For Ge3Se4O2 (P1), the in-plane stress is to be brought to 0.771 GPa, within 0.200 GPa, by varying the biaxial strain in the (010) plane. Calculations with PBEsol in VASP 6.6.1 supply the values. Calculations are available only at -2.4, -1.2, +1.2 and +2.4 %.

Starting at +2.4 %, the calculation returns 1.505 GPa.

It is established that more stretching needs more tensile stress. With the value so far too high, the search continues at +1.2 %. The result is 0.782 GPa. At +1.2 %, with 0.782 GPa, the target of 0.771 GPa is met after two runs.